# Finding the biaxial strain in the (001) plane that gives CoNi3Si2Ge2 (Pm) its desired mean nearest-neighbour distance

Calculations with PET-OMat-S, performed in UPET 0.3.1, are used to locate the biaxial strain in the (001) plane at which CoNi3Si2Ge2 (Pm) has a mean nearest-neighbour distance of 2.3112 Å, within 0.0010 Å. Within this study, a crystal can be computed at -2.25, -1.5, -0.75 and 0 % only.

A first calculation at 0 % yields 2.3140 Å.

It is well established that stretching a crystal usually moves its atoms apart. As the current result was too high, the setting -0.75 % was the sensible next choice, and it returned 2.3090 Å. None of the available settings reproduces 2.3112 Å within the tolerance. The two adjacent settings -0.75 % and 0 % give results on either side of it. The closest is -0.75 %, at 2.3090 Å, while a straight line drawn between the two results crosses the target at approximately -0.42 %.